**Search over biaxial strain in the (100) plane for a target band gap in SnO2 (rutile)**

At which biaxial strain in the (100) plane does the band gap of SnO2 (rutile) come to 2.916 eV, within 0.020 eV? This is determined by calculations with HSEsol in VASP. The geometries were taken from a previous relaxation with HSE06. The search is confined to -2.25, -1.5, -0.75 and 0 %, since runs are possible at these settings only.

At 0 %, the first calculation yields 2.785 eV. Setting -1.5 % was chosen next. The first run, at the end of the available range, had given a value below the target, which leaves only settings on one side. The run with -1.5 % gives 2.977 eV. Fitting a straight line to the last two results puts the target near -1.02 %. A run at -0.75 %, the nearest available setting, yields 2.878 eV. Outcome: no setting found. The results for the neighbouring settings -1.5 % and -0.75 % enclose the target, 2.916 eV, but each lies outside the tolerance. Of the two, -0.75 % comes closest with 2.878 eV, and interpolating linearly gives the target at roughly -1.04 %.